## Search for the pressure at which Ni3PdSi2Ge2 (Pm) reaches a target density

At which pressure does the density of Ni3PdSi2Ge2 (Pm) reach 7.72 g/cm³, within 0.02 g/cm³? Calculations with PBEsol in VASP answer this. Calculations can be run at 0, 2.5, 5, 7.5 and 10 GPa only.

A first run at 0 GPa yields 7.62 g/cm³.
So far the result is too low, and because pressure raises the density, the search moves to 2.5 GPa: 7.73 g/cm³.
That is close enough to the target, so the search stops here.
An interpolation between runs gives about 2.27 GPa for exactly 7.72 g/cm³.